Searching over the biaxial strain in the (0001) plane for a wanted density of Ga3SbAs2 (P3m1)

We look for the biaxial strain in the (0001) plane at which Ga3SbAs2 (P3m1) has a density of 5.231 g/cm³. A result within 0.020 g/cm³ of this counts as a match. All runs use PBE in VASP. It helps to know from the start that runs are possible only at -2, -1, 0, +1 and +2 % and at no setting in between.

We begin at 0 %. This first run gives 5.150 g/cm³. At this point the result is too low. Here a basic fact helps us: stretching a crystal usually lowers its density. Following it, we choose -1 % for the next run and obtain 5.231 g/cm³. Because this is within the tolerance, the search is finished after two runs.